Aim: find the number of layers at which the band gap of WS2 (P6_3/mmc) reaches 1.93 eV, within 0.04 eV. Calculations with PBE+D3(BJ) in VASP 6.6.1 answer this. Runs are possible only at 1, 2, 3 and 4 layers.

At 3 layers, the first run gives 1.15 eV. The value so far is too low. A second run follows at 2 layers, to see which way to go. Result: 1.37 eV. The direction was right. The next run is at 1 layer, further along. Result: 1.93 eV. This is within the tolerance. The search ends.